Here is how I searched 10 films with (001) faces for an electron affinity of 3.98 eV, within 0.10 eV. The runs used PBE in VASP, one candidate at a time. The structures were relaxed with PBEsol before these calculations. Below is what earlier calculations give for the band gap of each candidate.

```
candidate,crystal structure,film,band gap (eV)
Cd2P3I(001),C2/c,7.4 Å,0.3
PdPtSe2S2(001),P2_1/c,11.2 Å,0.2
ZrS2(001),P2_1/c,15.6 Å,0.9
CdSnO3(001),C2/m,14.1 Å,0.9
SnSO(001),P2_13,8.6 Å,0.7
CsI(001),rock salt,11.4 Å,4.0
MoPbO4(001),I4_1/a,12.0 Å,2.5
SrMgS2(001),–,"10 Å, Sr at the surface",2.0
RuP4(001),P-1,11.6 Å,0.2
HfSO(001),P2_13,8.4 Å,2.2
```

The choice follows a trend seen for films with (001) faces: where the band gap is larger, the electron affinity is mostly smaller.

1. I started with CdSnO3(001), which gave 5.97 eV.
2. The value was too high, so the next candidate needed a larger band gap. MoPbO4(001) has 2.5 eV. Its result was 4.44 eV.
3. The result was above the target. So I went to a larger band gap and chose CsI(001) (4.0 eV). That gave 1.45 eV.

The search came up empty after three runs. For a target of 3.98 eV, the results and the search rule say the band gap should lie between 2.5 eV and 4.0 eV. No untried candidate does. MoPbO4(001) was the closest, at 4.44 eV.